Which of these 12 crystals with the half-Heusler structure has a Debye temperature of 463 K, within 9 K? The Debye temperature is calculated with r2SCAN in the unnamed code, one candidate at a time. The mean atomic mass of each candidate is already known and listed below.

```
candidate  mean atomic mass (u)
PdRuGe                    93.37
YPdBi                    134.77
MnPtSb                   123.93
YNiBi                    118.86
NbNiSi                    59.89
MnPdSb                    94.37
TiNiGe                    59.73
CuAgSn                    96.71
RuWSi                    104.33
YPtBi                    164.32
TaNiSi                    89.24
ScPdSb                    91.05
```

As a guide, earlier results show that crystals with the half-Heusler structure with a higher mean atomic mass mostly have a lower Debye temperature. Starting with YPtBi, the calculation gives 233 K. That is below the target. Next comes MnPdSb, with a lower mean atomic mass of 94.37 u, and it gives 241 K. That is too low, so the next candidate has a lower mean atomic mass: NbNiSi, with 59.89 u. It gives 465 K. This is the crystal that was being looked for, so the search ends here.